### Tuning the volume per atom of Re (hcp) by isotropic strain

Target: volume per atom of Re (hcp) equal to 15.55 Å³, tolerance 0.05 Å³. Variable: isotropic strain. Method: PBE. Program: the unnamed code. Runs are available only at the following settings: -3, -2.5, -2, -1.5, -1, -0.5, 0, +1, +1.5, +2, +2.5 and +3 %.

At 0 %, the calculated value is 14.96 Å³. The current result is too low. It is known that a stretched lattice has more volume per atom. Accordingly, +2 % is chosen next. Result: 15.87 Å³. From a linear estimate the target lies at about +1.30 %. At +1.5 %, the nearest available setting, the value is 15.64 Å³. Bracket: 0 % to +1.5 %. Next setting: +1 %. Result: 15.41 Å³. Since the target of 15.55 Å³ lies between the results for the adjacent settings +1 % and +1.5 %, and neither is within the tolerance, the search stops here. Best result: +1.5 %, with 15.64 Å³. The straight line joining both results crosses the target at roughly +1.30 %.